This section searches for the biaxial strain in the (010) plane that brings the density of Al4SbAs3 (Cm) to 3.816 g/cm³, to within 0.020 g/cm³, using PBEsol calculations in VASP 6.6.1. Runs are possible at 0, +1.5, +3 and +4.5 %, and not at any setting in between.

A first run is made at 0 %. It gives 3.863 g/cm³. It is known that stretching a crystal usually lowers its density. As the value obtained so far is too high, the search moves to +1.5 %, and the result there is 3.784 g/cm³. No setting reaches the target of 3.816 g/cm³. The neighbouring settings 0 % and +1.5 % give results on either side of it, but neither lies within the tolerance. The closer of the two is +1.5 %, with 3.784 g/cm³. A straight line between the two results crosses the target at about +0.9 %.